The task is to identify which of 10 crystals of space group P-3m1 reaches a Debye temperature of 388.32 K within 20.00 K. Calculations with r2SCAN in the unnamed code treat one candidate at a time.

For each candidate, the volume per atom is known from earlier calculations and is given below.

```
candidate  volume per atom (Å³)
SiGe5                    22.298
VWC2                      9.946
AlCu2Ag                  13.921
TiNb2C3                  10.895
Eu3Te2S                  31.672
Pb3SeS2                  27.562
Mg3Sb2                   26.180
Ta2NbGe3                 17.916
CuAuSn2                  20.639
ScInCu2O4                13.183
```

For crystals of space group P-3m1, earlier results indicate that the volume per atom and the Debye temperature mostly move in opposite directions: a larger volume per atom tends to accompany a smaller value of Debye temperature. The choice of candidates follows this. The search starts with TiNb2C3, whose Debye temperature comes out as 820.78 K. To bring the value down, the next candidate is Mg3Sb2, with a larger volume per atom of 26.180 Å³. Its result is 245.09 K. The last two results, joined by a straight line, point to a volume per atom of about 22.377 Å³. SiGe5, with 22.298 Å³, is the closest remaining candidate and gives 405.35 K. With this result the search for a crystal matching 388.32 K is complete.